# Searching among films with (001) faces for a crystal with a chosen ionisation energy

The question here is which of 9 films with (001) faces has an ionisation energy of 8.185 eV, within 0.060 eV. The ionisation energy is calculated for one candidate at a time with PBE0@PBE in GPAW 26.7.0. A prior relaxation with r2SCAN provided the crystal structures on which these calculations are based. Earlier calculations already provide the band gap for every candidate, and these values are collected in the following table.

| candidate | crystal structure | film | band gap (eV) |
|---|---|---|---|
| Hf2N2O(001) | C2/c | 4.8 Å | 2.18 |
| BaBr2(001) | Pnma | 9.9 Å | 6.43 |
| MgGeO2(001) | Pnma | 5.0 Å | 4.75 |
| BaCl2(001) | Pnma | 9.4 Å | 7.26 |
| Al2Si2O7(001) | C2/c | 13.2 Å | 7.19 |
| AgCl(001) | rock salt | 21.8 Å | 3.19 |
| NaCl(001) | rock salt | 14.0 Å | 7.16 |
| HfO2(001) | rutile | 8.0 Å | 5.52 |
| SnO2(001) | P4_2/mnm | 8.0 Å | 2.89 |

Earlier results for films with (001) faces indicate that a larger band gap mostly goes with a higher ionisation energy, and the workflow uses this to choose among the candidates.

The first candidate is HfO2(001), whose ionisation energy comes out as 6.823 eV.

This is too low, so the next candidate should have a larger band gap. The choice is BaCl2(001), whose band gap is 7.26 eV, and it gives 8.247 eV.

A straight line through the last two results puts the target at a band gap of about 7.18 eV. Of the remaining candidates, Al2Si2O7(001) comes closest with 7.19 eV, and it gives 8.318 eV.

Contrary to the rule of thumb, Al2Si2O7(001) lands further from the target, so the band gap cannot be the only factor. The search goes on. Since the result lies above the target, a crystal with a smaller band gap is taken next: NaCl(001), at 7.16 eV, which gives 8.136 eV.

With this value the crystal meets the requirement, and no further candidates need to be calculated.